With SevenNet-l3i5+D3(BJ) in SevenNet 0.13.0, the density of 17 crystals of space group P3m1 is calculated in turn to find one within 0.10 g/cm³ of 3.30 g/cm³. For all candidates the mean atomic mass is known beforehand:

| candidate | mean atomic mass (u) |
|---|---|
| Al3AsP2 | 36.3 |
| MgCd2Te2Se | 97.2 |
| Zr2SeS3 | 59.6 |
| TiSnSe3S | 72.6 |
| HgPb2I6 | 152.9 |
| AlIn3P4 | 61.9 |
| Sr2I3Br | 106.0 |
| Ga4In4Se7S | 82.7 |
| CdPb2I6 | 143.1 |
| MgZn2Cd3Te6 | 104.8 |
| LaScO3 | 46.4 |
| ScAl3N4 | 22.7 |
| MgHgS2 | 72.3 |
| LaAlO3 | 42.8 |
| W2TeS3 | 98.6 |
| ZnPb2I6 | 137.9 |
| MgZn3Te4 | 91.4 |

For crystals of space group P3m1, earlier results link a higher mean atomic mass to a higher density in most cases, which guides the choice of candidate.

Calculated first, Zr2SeS3 gives 4.33 g/cm³.

This is above the target. A candidate with a lower mean atomic mass should help, and ScAl3N4 has one, at 22.7 u. Its result is 3.32 g/cm³.

This is the crystal that was looked for, and the search ends.